Our target is a volume per atom of 13.84 Å³ for CoMoGe2 (P2_1), within 0.01 Å³, and the setting to vary is the strain along [010] under uniaxial stress. Each run is a PBEsol calculation in Quantum ESPRESSO 7.5. The choice is limited, as the calculations can be carried out only at -1, 0, +1 and +2 %.

A first calculation at +1 % comes out at 13.79 Å³.

Because stretching a crystal usually gives it more volume, a value that is too low points towards +2 %. Running that setting yields 13.84 Å³.

That is within the tolerance, so the search stops here.